## Search for the strain along [0001] under uniaxial stress that gives LiSbTe2 (P-3m1) a target volume per atom

The question is at which strain along [0001] under uniaxial stress the volume per atom of LiSbTe2 (P-3m1) reaches 28.20 Å³, within 0.02 Å³. Calculations with r2SCAN in VASP answer it. No runs can be made at settings other than -3, -2, -1 and 0 %.

At −2 %, the first run gives 28.35 Å³. Status: the value is too high. Known relation: stretching a crystal usually gives it more volume. Next setting: −3 %. Result: 28.20 Å³. This value is within the tolerance around the target of 28.20 Å³. The search is complete after two runs.